**Determination of the biaxial strain in the (0001) plane required for a target mean nearest-neighbour distance in Fe5Si3 (P6_3/mcm)**

The aim was to identify the biaxial strain in the (0001) plane at which Fe5Si3 (P6_3/mcm) has a mean nearest-neighbour distance of 2.316 Å, within 0.003 Å. To this end, PBE calculations were carried out with VASP 6.6.1. The search is limited to the values -2, -1, 0, +1 and +2 %, at which calculations can be performed.

A first run at +2 % gave 2.342 Å. The value obtained so far was too high. Since stretching a crystal usually moves its atoms apart, the search moved to 0 %, which gave 2.316 Å. Agreement within the tolerance was thereby reached after two runs, and the search was ended.